In this example we search for a value of the biaxial strain in the (0001) plane. At that value, the density of Si4GeSn3 (P3m1) should be 4.382 g/cm³, give or take 0.008 g/cm³. We use GFN1-xTB in tblite 0.8.0 for every run. Only the following settings can be chosen for a run: -1.6, -0.8, 0, +0.8 and +1.6 %.

First we try +0.8 %. We obtain 4.258 g/cm³. The current value is too low. Here the physics helps, since stretching a crystal usually lowers its density. The next setting is therefore 0 %. It gives 4.299 g/cm³. A linear estimate from the last two runs points to about -1.62 %. We cannot use that exact value. The closest setting is -1.6 %, and it gives 4.380 g/cm³. This result is within the tolerance. No more runs are needed.

Let us gather all the runs in one place. The table below shows them in the order they were made.

```
strain (%),density (g/cm³)
0.8,4.258
0,4.299
-1.6,4.380
```